Calculations with HSE06 in VASP determine the effective hole mass of 12 crystals of three elements, one at a time, until one comes to 0.38 mₑ, within 0.04 mₑ. Geometries were taken from a prior relaxation with PBEsol. Below is the band gap of each candidate, taken from earlier calculations.

```
candidate  structure  band gap (eV)
LiHS          Pmc2_1          4.677
CaTiO3          Amm2          3.834
InBN2           P3m1          1.903
ZnCd3S4        P-43m          2.420
Al2AsP        Pmn2_1          2.329
ZnCd3Te4          Cm          1.702
Mg2GeO4       spinel          5.140
Al3AsP2         P3m1          2.043
MgZnO2         I-42d          3.724
Cs2PtCl6       Fm-3m          3.434
AgHS          Pmc2_1          2.190
PbTiO3          Amm2          3.036
```

The choice among crystals of three elements is guided by earlier results. Within crystals of three elements, a larger band gap mostly comes with a larger effective hole mass.

For PbTiO3, the first candidate, the effective hole mass comes out as 0.46 mₑ.

The result exceeds the target. ZnCd3S4, whose band gap is smaller at 2.420 eV, follows and gives 0.39 mₑ.

The crystal matches the target of 0.38 mₑ. The search ends after two runs.